# Formation energy across crystals of space group P-6m2 that contain chlorine: finding a crystal with a set value

Using GPAW 26.7.0 and PBE, the formation energy of 11 crystals of space group P-6m2 that contain chlorine is calculated candidate by candidate until one reaches -1.4207 eV/atom within 0.0600 eV/atom. Here are the candidates together with their volume per atom, taken from earlier calculations.

```
candidate     volume per atom (Å³)
Cs2Zn2Br3Cl3                  31.9
KGeAsCl2                      30.2
RbBa2PCl2                     36.6
KSr2AsCl2                     32.6
Na3BrCl2                      24.7
Mn2BiCl                       23.7
Ag3BrCl2                      23.3
Cd2BiCl                       33.3
Cs3ICl2                       49.0
KBa2PCl2                      35.3
CsBa2PCl2                     38.1
```

Since earlier results for crystals of space group P-6m2 that contain chlorine show that a larger volume per atom mostly comes with a lower formation energy, the volume per atom serves as a guide. Starting with CsBa2PCl2, the calculation gives a formation energy of -1.7194 eV/atom. To bring the value up, the next candidate has a smaller volume per atom: KBa2PCl2 (35.3 Å³). It returns -1.7122 eV/atom. Too low, then. Next is KSr2AsCl2, whose volume per atom of 32.6 Å³ is smaller, and it yields -1.7005 eV/atom. As the value falls short of the target, the next candidate should have a smaller volume per atom. This is KGeAsCl2, at 30.2 Å³, which gives -0.7433 eV/atom. A straight line through the last two results puts the target at a volume per atom of about 31.9 Å³. Of the remaining candidates, Cs2Zn2Br3Cl3 (31.9 Å³) comes nearest and gives -1.4413 eV/atom. This is the crystal we were looking for, so the search ends.